Which of these 13 crystals that contain arsenic has a density of 6.22 g/cm³, give or take 0.10 g/cm³? We go through them one by one, computing the density with LDA in CP2K 2026.2. Here is the mean atomic mass for each candidate, known before we start:

```
candidate     structure  mean atomic mass (u)
AsPTe3             C2/m                  97.7
InB3As2N2          Pmm2                  40.6
Ca2As            I4/mmm                  51.7
AlGa2InSb3As         Cm                  90.2
Sc4As3P           Pm-3m                  54.4
Hg6As3P            R-3m                 145.9
CsLaNi4As4         C2/m                  80.6
SbAsTe2Se        P2_1/m                 106.2
In2CuAsSe2        I-4m2                  87.7
Al2InSbAs2         P3m1                  73.4
Ga2InSbAs2         Imm2                  87.6
In4AsP3           I-42m                  78.4
AlInAs2            P3m1                  72.9
```

We lean on earlier results for crystals that contain arsenic here, which show that those with a higher mean atomic mass mostly also have a higher density.

1. The first candidate is Al2InSbAs2, with a density of 4.70 g/cm³.
2. Since that is too low, SbAsTe2Se, with a higher mean atomic mass of 106.2 u, is next. Result: 6.40 g/cm³.
3. The linear estimate from the last two results is a mean atomic mass of about 102.7 u. Of those left, AsPTe3 is nearest, with 97.7 u, and it comes out at 6.21 g/cm³.

So this is the crystal we were looking for.